NiCu (R-3m): finding the pressure that gives the wanted mean nearest-neighbour distance

Using EAM in LAMMPS, I searched for the pressure at which NiCu (R-3m) has a mean nearest-neighbour distance of 2.495 Å, to within 0.001 Å. The available runs cover 0, 1.5, 3 and 4.5 GPa and nothing in between.

Starting at 0 GPa, I obtain 2.510 Å.

At this point the value was too high, and it is known that pressure usually brings the atoms closer together. Following that, I tried 3 GPa, which gave 2.495 Å. That is within the tolerance, so I ended the search here after two runs.